### Finding the share of Fe replaced by Mn that gives FeCoB (Fmmm) the maximum atomic spin moment we want

This example shows how to search for the share of Fe replaced by Mn that brings the maximum atomic spin moment of FeCoB (Fmmm) to 1.45 μB, within 0.02 μB. Each run is a PBEsol calculation in the unnamed plane-wave code. We are limited to a fixed set of settings here, namely 0, 25, 50, 75 and 100 %, so no other values can be chosen.

Starting at 0 %, we obtain 1.73 μB. Our first run sat at one end of the range of settings, and the value it gave was too high. The only way forward is towards the other end, so we try 25 % next and obtain 1.70 μB. That step was in the right direction but fell short, so we continue to 50 %, which gives 1.44 μB. That is close enough to the target of 1.45 μB, and we can stop.

For reference, here are all of the runs from this example, in the order we made them.

| share replaced (%) | max. spin moment of an atom (μB) |
|---|---|
| 0 | 1.73 |
| 25 | 1.70 |
| 50 | 1.44 |